Target: a minimum direct gap of 1.69 eV, within 0.20 eV. Candidates: 13 crystals that contain silicon. Method: r2SCAN+D3(BJ) in VASP, one candidate per run. The input structures were relaxed with r2SCAN prior to this work. Known values of the mean atomic mass for all candidates are given in the following table.

| candidate | structure | mean atomic mass (u) |
|---|---|---|
| MgSiAsP | I2_12_12_1 | 39.57 |
| ZnSiP2 | I-42d | 38.85 |
| Cu2SiSe3 | Cc | 65.35 |
| SiGe3 | Imm2 | 61.49 |
| SiO2 | P3_221 | 20.03 |
| Si3N4 | Fd-3m | 20.04 |
| HgSiO3 | R32 | 55.33 |
| SiC7 | P3m1 | 14.02 |
| Si2GeSnO8 | P3 | 31.29 |
| SiGe7 | P3m1 | 67.06 |
| ZnAg2SiSe4 | I-4 | 78.14 |
| SiC | P3m1 | 20.05 |
| Na2La2Si3O10 | I4/mmm | 33.41 |

Earlier results show that minimum direct gaps of crystals that contain silicon mostly fall as their mean atomic masses rise. The choice of candidates follows this. The search starts with Na2La2Si3O10, which gives 4.33 eV. The result exceeds the target. The next candidate has a higher mean atomic mass: Cu2SiSe3 (65.35 u), which gives 0.69 eV. A straight line through the last two results puts the target at a mean atomic mass of about 56.58 u. Of the remaining candidates, HgSiO3 comes nearest (55.33 u), and it gives 0.97 eV. Too low. Moving to a lower mean atomic mass, the next run is MgSiAsP (mean atomic mass 39.57 u), with a result of 1.56 eV. This meets the target of 1.69 eV, so the search ends with this crystal after four runs.